Aim: the strain along [100] under uniaxial stress that brings the density of HfO2 (Pca2_1) to 10.237 g/cm³, within 0.010 g/cm³. Method: PET-OMat-S in UPET. My calculations are restricted to the settings 0, +0.8, +1.6 and +2.4 %, so I cannot evaluate any value in between.

At 0 %, the first calculation yields 10.357 g/cm³.
The result so far is too high. Since stretching a crystal usually lowers its density, I move to +1.6 %, which gives 10.259 g/cm³.
Moving in the same direction, I run next at +2.4 % and obtain 10.203 g/cm³.
No available setting meets the tolerance. The target of 10.237 g/cm³ lies between the results for +1.6 % and +2.4 %, which are neighbouring settings, but neither result is close enough. The closer of the two is +1.6 %, at 10.259 g/cm³. A straight line between the two results reaches 10.237 g/cm³ at about +1.91 %.

I list the complete sequence of runs below, in the order in which I performed them.

| strain (%) | density (g/cm³) |
|---|---|
| 0 | 10.357 |
| 1.6 | 10.259 |
| 2.4 | 10.203 |